Screening of crystals that contain scandium for a given density of states near the Fermi level

The search covers 9 crystals that contain scandium. Density of states near the Fermi level is calculated successively with PBE in CP2K until a value within 0.03 states/eV per atom of 3.57 states/eV per atom is found.

Earlier calculations give the following mean nearest-neighbour distance for each candidate.

| candidate | structure | mean nearest-neighbour distance (Å) |
|---|---|---|
| LaSc2 | cubic Laves | 3.3823 |
| YScSb4 | Amm2 | 3.1258 |
| ScTaAl2 | Pmn2_1 | 2.6488 |
| ScH2 | fluorite | 2.0620 |
| ScInGeTe4 | I-4m2 | 2.9527 |
| ScInO3 | cubic perovskite | 2.1996 |
| ScZrPd4 | F-43m | 2.8074 |
| ScAl2P3 | P-6m2 | 2.5485 |
| LuMg6Sc | P-6m2 | 3.1983 |

In earlier results for crystals that contain scandium, mean nearest-neighbour distance and density of states near the Fermi level mostly rise together: a larger mean nearest-neighbour distance means a higher density of states near the Fermi level. This informs which candidate is tried.

1. Candidate 1: ScZrPd4, result 0.88 states/eV per atom.
2. The result falls short of the target. The next choice, LaSc2, has a larger mean nearest-neighbour distance of 3.3823 Å and gives 3.58 states/eV per atom.

This is the crystal being searched for, and the search ends.